Determination of the thickness of a film with (010) faces that gives FeCo (Cmmm) a specified mean nearest-neighbour distance

For FeCo (Cmmm), the thickness of a film with (010) faces is sought at which the mean nearest-neighbour distance equals 2.413 Å within a tolerance of 0.001 Å. The mean nearest-neighbour distance is calculated with MACE-MPA-0 using MACE 0.3.16. Calculations are available only at 4, 8.1, 12.1 and 16.1 Å.

The first run, at 16.1 Å, gives 2.440 Å. A value that is too high at the very edge of the range leaves only one direction open. Accordingly, 8.1 Å is tried next, with a result of 2.425 Å. The last step moved the value in the right direction but not far enough. The next run is at 4 Å, further along, and gives 2.413 Å. This satisfies the tolerance. The search therefore ends, having required three runs in total.